The maximum zone-centre phonon frequency without LO shift of 9 crystals that contain tellurium is computed candidate by candidate at the PBE+D4 level in CP2K 2026.2 until a value of 250.3 cm⁻¹ within 4.0 cm⁻¹ is obtained. For every candidate, the mean atomic mass is already available and is listed below.

```
candidate   structure  mean atomic mass (u)
HgZnTe2           R3m                130.29
As2Te2Se          R3m                 96.80
In4TeSe2S        P3m1                 97.11
Te5Se              C2                119.50
Sb2Te2Se         R-3m                115.54
CaCuTeO          Pmmm                 61.81
CdTe         wurtzite                120.00
Bi4Te2Se3S       C2/m                136.01
CdHgTeS          Pmm2                118.16
```

In previous results for crystals that contain tellurium, the mean atomic mass and the maximum zone-centre phonon frequency without LO shift tend to move in opposite directions, so a higher mean atomic mass is taken to indicate a lower maximum zone-centre phonon frequency without LO shift when candidates are selected.

1. The search begins with HgZnTe2, for which a maximum zone-centre phonon frequency without LO shift of 183.6 cm⁻¹ is calculated.
2. A lower mean atomic mass is sought next because the value is too low, and Sb2Te2Se, with a mean atomic mass of 115.54 u, gives 180.7 cm⁻¹.
3. The value obtained for Sb2Te2Se does not follow the expected trend, suggesting that factors other than mean atomic mass play a role. Further candidates are calculated. A lower mean atomic mass is sought next because the value is too low, and In4TeSe2S, with a mean atomic mass of 97.11 u, gives 248.0 cm⁻¹.

With this value, the target of 250.3 cm⁻¹ is reached, and this crystal was taken as the answer after three runs.